Biaxial strain in the (0001) plane required for a target density in ZnBeTeSe (P3m1)

The aim is to find the biaxial strain in the (0001) plane at which ZnBeTeSe (P3m1) has a density of 5.30 g/cm³, to within 0.01 g/cm³. Calculations were performed with PBEsol using ABINIT. Calculations are available only at the following settings: -1.5, -1, -0.5 and 0 %.

Starting at 0 %, the value obtained is 5.25 g/cm³.
As stretching a crystal usually lowers its density, and the value obtained so far was too low, the search continued with -0.5 %. The result was 5.30 g/cm³.
This is within the tolerance, and the search ends here.